The task is to find, among 11 films that contain cadmium, one with an ionisation energy of 4.835 eV, to within 0.040 eV. Each candidate needs its own PBE calculation in Quantum ESPRESSO 7.5. Previous calculations supply the band gap of all candidates, listed below.

\begin{tabular}{lrrr}
\hline
candidate & crystal structure & film & band gap (eV) \\
\hline
Cd4HgS5(100) & I-4m2 & 6.3 Å & 1.4 \\
MgZn2CdO4(010) & Cm & 5.1 Å & 1.5 \\
Cd3HgSe2S2(010) & Cm & 10.8 Å & 1.1 \\
Cd4Te3Se(010) & Cm & 4.6 Å & 2.1 \\
MgCd4Te5(100) & Imm2 & 9.3 Å & 1.6 \\
CdSbS2Cl(001) & Pnma & 19.2 Å & 0.9 \\
SrCdPbP2(0001) & – & 15 Å, Pb at the surface & 0.4 \\
MnCdTe2(11-20) & P-3m1 & 4.2 Å & 0.4 \\
ZnCd2Se2S(010) & Cm & 6.3 Å & 1.7 \\
CdPbTe2(11-20) & R-3m & 4.5 Å & 1.1 \\
CdHgTeS(11-20) & – & 8 Å, Te at the surface & 0.7 \\
\hline
\end{tabular}

Past results for films that contain cadmium guide the search. In these crystals a larger band gap mostly means a higher ionisation energy. For MgZn2CdO4(010), the first candidate, you obtain 5.766 eV. Since the value exceeds the target, CdHgTeS(11-20) comes next, with a smaller band gap of 0.7 eV. It gives 4.850 eV. The value is close enough to 4.835 eV, so this crystal is the answer.